Calculations with PBE+D3(BJ) in VASP are performed on one candidate at a time to find which of 15 point defects in crystals that contain sulfur has a change in volume per atom of -0.618 %, within 0.100 %. Values of the distance to the site's neighbours are available from earlier calculations for all candidates and are collected in the table below.

| candidate | crystal structure | defect | mean distance to neighbours (Å) |
|---|---|---|---|
| ZrMoS4 | Pmmn | Lu-doped, cell of 24 atoms | 2.60 |
| NbW3S8 | Pmm2 | P-doped, cell of 24 atoms | 2.43 |
| Mo4Se7S | P3m1 | Sb-doped, cell of 36 atoms | 2.75 |
| Mo2Se3S | P3m1 | I-doped, cell of 36 atoms | 2.77 |
| SeS | P2 | 8.33% Sb | 2.62 |
| W4SeS7 | Pm | 14.3% P | 2.42 |
| Sb2SeSI2 | P2_1/m | Pb-doped, cell of 24 atoms | 2.88 |
| W2SeS3 | P-3m1 | 5.56% F | 2.31 |
| TaBiS4 | P-6m2 | Ge-doped, cell of 24 atoms | 2.45 |
| W2Mo2Se3S5 | P3m1 | 11.1% I | 2.77 |
| WMo2Se3S3 | Cm | Sb-doped, cell of 27 atoms | 2.73 |
| HfTeS | P-6m2 | Se-doped, cell of 24 atoms | 2.72 |
| TiSeS | P-6m2 | Br-doped, cell of 24 atoms | 2.63 |
| LiTi3S6 | P-3m1 | Hf-doped, cell of 30 atoms | 2.50 |
| Mo2SeS3 | P-3m1 | Cl-doped, cell of 36 atoms | 2.49 |

Earlier results indicate that, within point defects in crystals that contain sulfur, the change in volume per atom mostly rises with the distance to the site's neighbours: those with a larger distance to the site's neighbours have a larger change in volume per atom. The search was directed on this basis. A value of -0.043 % is found for the first candidate, Cl-doped Mo2SeS3. This result is too high, so a crystal with a smaller distance to the site's neighbours is taken next: P-doped NbW3S8, with a distance to the site's neighbours of 2.43 Å. It gives -0.621 %. The target of -0.618 % is reached within the tolerance, and the search was completed after two runs with this crystal.